The aim of this search is a bulk modulus of 122 GPa within 8 GPa among 10 crystals of two elements. The bulk modulus of each candidate was calculated individually with r2SCAN in VASP.

From earlier calculations, I have the following values of volume per atom for the candidates.

| candidate | structure | volume per atom (Å³) |
|---|---|---|
| TiO2 | rutile | 10.4 |
| Ba3N | P6_3/mcm | 45.8 |
| SiSn | P-6m2 | 27.1 |
| HfO2 | Pca2_1 | 11.0 |
| TiNi | CsCl type | 13.3 |
| YRh | CsCl type | 20.0 |
| Mg2Pd | antifluorite | 20.5 |
| MoSi2 | P6_222 | 13.3 |
| SbO | Pm-3m | 16.4 |
| BeS2 | Cccm | 20.9 |

I picked the next candidate using a trend seen in earlier results for crystals of two elements, where those with a larger volume per atom mostly have a lower bulk modulus.

1. For the first candidate, MoSi2, the calculation gives 222 GPa.
2. To bring the result down, I turned to SiSn, which has a larger volume per atom of 27.1 Å³. Its result is 63 GPa.
3. A linear estimate from the last two points gives a volume per atom of about 22.0 Å³, so I chose BeS2, whose volume per atom of 20.9 Å³ is the nearest among the remaining candidates. This gives 41 GPa.
4. Contrary to expectation, BeS2 ends up further from the target, a reminder that the volume per atom is not all that counts. I continued from this point. To raise the result, I turned to SbO, which has a smaller volume per atom of 16.4 Å³. Its result is 118 GPa.

The search therefore ends here, with this crystal as the one sought.